The task is to find the biaxial strain in the (0001) plane at which SiGe (wurtzite) has a density of 4.07 g/cm³, to within 0.01 g/cm³. The calculations use LDA in CP2K. The choice of settings is limited to 0, +1.2, +2.4 and +3.6 %.

We start at +3.6 % and obtain 3.82 g/cm³. So far the result is too low. We know that stretching a crystal usually lowers its density. This points to +2.4 % as the next setting, which gives 3.90 g/cm³. A straight line through the last two points hits the target at about −0.2 %. At 0 %, the closest available, we obtain 4.07 g/cm³. This falls within the tolerance. The search is complete after three runs.